This page tracks a search among 8 crystals that contain zinc. The goal is a band gap of 2.525 eV, give or take 0.100 eV. Candidates are calculated one by one with LAK in VASP. We did not relax the structures again here. They had already been relaxed with r2SCAN. We list the mean atomic mass of each candidate, which is already known.

```
candidate           mean atomic mass (u)
Mg3Zn3TeSe3S2 (Pm)                  58.1
Zn2CdHg3S6 (P3m1)                   86.4
Zn4SiSnO8 (I-4)                     38.3
La2Zn6Ge3 (P-62m)                   80.7
Rb2ZnSeSO6 (R-3m)                   40.3
LiZnSb (P4/nmm)                     64.7
HfZnBi (P4/mmm)                    151.0
Zn2SiSnO6 (P2_1/c)                  37.4
```

In earlier results for crystals that contain zinc, candidates whose mean atomic mass is higher mostly have a band gap that is smaller. We rely on this when choosing.

1. First up is La2Zn6Ge3, with a band gap of 0.000 eV.
2. The value falls short. Zn4SiSnO8 has a lower mean atomic mass, namely 38.3 u. We calculate it and get 2.514 eV.

The result is close enough to the target. So this crystal is the one we wanted.